Screening of crystals of the WC type by shear modulus

Among 12 crystals of the WC type, a crystal with a shear modulus of 261.93 GPa is sought, within a tolerance of 9.00 GPa. Each candidate is calculated in turn, with PET-OMat-S in UPET. The candidates and their formation energy, as obtained in earlier calculations, are as follows.

```
candidate  formation energy (eV/atom)
HfV                             0.376
CuRh                            0.093
WC                             -0.177
TaCu                            0.248
WN                             -0.209
CoRh                            0.042
VN                             -1.233
ZrHf                            0.003
ErSc                            0.028
TaN                            -1.195
CoPt                           -0.033
TaP                            -0.919
```

Earlier results for crystals of the WC type show that those with a higher formation energy mostly have a lower shear modulus. This trend guides the choice of candidates here.

First, WN was calculated, giving 136.79 GPa. The result falls short of the target. The next candidate is therefore TaP, whose formation energy is lower at -0.919 eV/atom. Its result was 126.62 GPa. The result for TaP moved away from the target, contrary to the rule of thumb. The formation energy is evidently not the sole factor. The search continues. As the value is too low, the search moved to a lower formation energy, choosing VN (-1.233 eV/atom). The calculation gave 258.56 GPa. The result matches the target of 261.93 GPa, so this is the crystal that was looked for. The search took three runs.